**Finding the biaxial strain in the plane normal to [001] that gives HfSi2 (Cmcm) the wanted volume per atom**

Task: find the biaxial strain in the plane normal to [001] at which the volume per atom of HfSi2 (Cmcm) reaches 16.95 Å³, within 0.01 Å³. Calculations use PBE in the unnamed code. We can run at -1.43, -1.24, -0.95, -0.91, 0, +2.34 and +2.46 % and at no other setting.

The first run is at 0 %. It gives 16.39 Å³.

Current result: too low. From physics, stretching a crystal usually gives it more volume. So the search moves to +2.46 %. Result: 16.95 Å³.

The result is close enough to 16.95 Å³. The search ends here, after two runs.